## Choosing the pressure for a set electronic permittivity in Y3AlO6 (R3)

Wanted is the pressure at which the electronic permittivity of Y3AlO6 (R3) comes to 4.287, give or take 0.005. The answer comes from calculations with PBEsol in VASP 6.6.1. Runs are possible only at 0, 3, 6, 9 and 12 GPa.

The first run, at 3 GPa, gives 4.225. The value is below the target. With one point the direction is unknown. A second run at 6 GPa gives 4.246. A straight line through the last two runs reaches the target near 11.9 GPa. The nearest available setting is 12 GPa, which gives 4.297. The target lies between the results at 6 GPa and 12 GPa. So the next run is at 9 GPa, between them. It gives 4.271. The target 4.287 is bracketed by two neighbouring settings, 9 GPa and 12 GPa. Both results lie outside the tolerance. So no setting is found. The closest is 12 GPa, which gives 4.297. Linear interpolation suggests about 10.8 GPa.